Among 12 crystals that contain selenium, one with a transverse speed of sound of 2.640 km/s, within 0.050 km/s, was to be found. Candidates were calculated one at a time with MACE-MPA-0 in MACE.

For each candidate the volume per atom was known beforehand from earlier calculations, as shown in the following table.

| candidate | volume per atom (Å³) |
|---|---|
| Zn2TeSe (R-3m) | 21.5 |
| NiSnSe (P2_13) | 18.9 |
| MgCdSeS (Pmm2) | 26.7 |
| In4Te2SeS (Pm) | 31.3 |
| ZnCdHgSe3 (P3m1) | 28.2 |
| CuGeBiSe (R3m) | 26.7 |
| NaLiY2Se4 (C2/m) | 24.8 |
| TiPbSeO2 (P4/mmm) | 16.7 |
| Pb6SeS5 (C2/m) | 27.8 |
| Mg3Sn3Se2S4 (P2/m) | 23.4 |
| CdCu2SiTe3Se (Cm) | 27.5 |
| Zn3Be3TeSe3S2 (P31m) | 20.4 |

For crystals that contain selenium, a larger volume per atom has been found in earlier results to go mostly with a lower transverse speed of sound. The choice was guided by this.

1. First, Mg3Sn3Se2S4 was calculated, with a result of 2.222 km/s.
2. Too low a result was obtained, and the next candidate, NiSnSe, was picked for its smaller volume per atom of 18.9 Å³. Its result is 2.245 km/s.
3. Too low, so the search moved to a smaller volume per atom, choosing TiPbSeO2 at 16.7 Å³. It gave 2.627 km/s.

With this value the target of 2.640 km/s is reached within the tolerance, and this crystal was taken as the answer after three runs.